Using r2SCAN in VASP, I searched for the share of Ti replaced by Hf that brings the mean nearest-neighbour distance of Ti3Nb2C2N3 (Imm2) to 2.18 Å, within 0.01 Å. The settings are limited to 0, 33.3, 66.7 and 100 %, so any run has to use one of them.

I started at 66.7 %, which gave 2.20 Å. The result lies above the target, but one run says nothing about the direction, so I added a run at 33.3 %. That gave 2.18 Å. Since this lies within the tolerance, no further runs were needed. The search took two runs in total.